### Finding the biaxial strain in the (100) plane at which Sr3HfTi2O9 (P4/mmm) reaches a wanted in-plane stress

At which biaxial strain in the (100) plane does the in-plane stress of Sr3HfTi2O9 (P4/mmm) reach −2.0 GPa, within 0.4 GPa? We answer this with r2SCAN calculations in VASP. Runs can be performed at -1, -0.5, +0.5 and +1 %, but not at any intermediate setting.

At +0.5 %, the first result is 2.0 GPa. Given that more stretching needs more tensile stress, we step from a result that is too high to −0.5 %. There we find −2.1 GPa. This lies within the tolerance, which completes the search. By interpolation, the setting for exactly −2.0 GPa is close to −0.476 %.